### Biaxial strain in the (0001) plane and the volume per atom of VInO3 (R32)

This section records a search for the biaxial strain in the (0001) plane at which the volume per atom of VInO3 (R32) equals 11.913 Å³ to within 0.020 Å³. All runs used PBE in the unnamed plane-wave code. I can only run the calculation at the following settings: 0, +1.2, +2.4 and +3.6 %.

The first run, at +3.6 %, gives 12.015 Å³.

The current value is too high. From physics, stretching a crystal usually gives it more volume. The next setting is therefore +1.2 %, and there the value is 11.793 Å³.

Taking the last two runs and joining them by a straight line gives about +2.5 % for the target. Running +2.4 %, the closest available, gives 11.902 Å³.

The result meets the target of 11.913 Å³ within the tolerance, so the search ends after three runs.

All runs are collected in the following table in the order in which they were carried out.

```
strain (%)  volume per atom (Å³)
3.6                       12.015
1.2                       11.793
2.4                       11.902
```